Here is how I searched 12 crystals that contain cobalt for a maximum zone-centre phonon frequency without LO shift of 357.94 cm⁻¹, to within 20.00 cm⁻¹. Each candidate was calculated separately with PBE in VASP. The table below lists the mean nearest-neighbour distance of each candidate, which I took from earlier calculations.

| candidate | structure | mean nearest-neighbour distance (Å) |
|---|---|---|
| Co2PdPt | Pmmm | 2.650 |
| CoPdSi | half-Heusler | 2.383 |
| CoNiB2 | Amm2 | 1.944 |
| LiScCoH5 | P4/nmm | 1.720 |
| AlCoAg | P3m1 | 2.548 |
| CoAuSi2 | Pmc2_1 | 2.323 |
| FeCo2Pd | P4mm | 2.502 |
| TaCo2Ru | P4/mmm | 2.635 |
| Ba2CoMoO6 | Fm-3m | 2.154 |
| NbCo3 | Cu3Au type | 2.567 |
| FeCo2Ni | Cmmm | 2.488 |
| Co2Cu | CdI2 type | 2.449 |

I chose with one rule in mind: for crystals that contain cobalt, earlier results show the mean nearest-neighbour distance and the maximum zone-centre phonon frequency without LO shift mostly move in opposite directions, so a larger mean nearest-neighbour distance points to a lower maximum zone-centre phonon frequency without LO shift. I started with Ba2CoMoO6, whose maximum zone-centre phonon frequency without LO shift came out at 697.77 cm⁻¹. Too high. Next I took CoPdSi, whose mean nearest-neighbour distance is larger (2.383 Å), and got 360.10 cm⁻¹. So this is the crystal I was looking for, and I stopped after two runs.